This section looks for the strain along [1-100] under uniaxial stress that brings the volume per atom of NiPd (P-3m1) to 13.03 Å³ within 0.01 Å³. Each run is an MEAM calculation in LAMMPS. Calculations are limited to this set: -2.25, -1.5, -0.75 and 0 %.

The first run, at 0 %, gives 13.12 Å³. We know that stretching a crystal usually gives it more volume. With the current value too high, that points towards -1.5 %, and the run there gives 13.06 Å³.

Fitting a straight line to the last two points gives about -2.25 %. The closest setting we can use is -2.25 %, with a result of 13.03 Å³. This is within the tolerance of the target, so the search stops here.